Density of Pt2SnS6 (P-31m) as a function of biaxial strain in the (0001) plane

The question is at which biaxial strain in the (0001) plane the density of Pt2SnS6 (P-31m) reaches 6.22 g/cm³, within 0.01 g/cm³. I answered it with rev-vdW-DF2 calculations in CP2K 2026.2. At the moment the only settings I can compute are -2, -1, 0, +1 and +2 %.

Starting at 0 %, I got 6.19 g/cm³. The current value is too low. The relevant fact here is that stretching a crystal usually lowers its density. Following it, the next setting is −1 %. That run gives 6.23 g/cm³.

This is close enough to 6.22 g/cm³. The search ends after two runs. For exactly 6.22 g/cm³, interpolation between the runs gives about −0.75 %.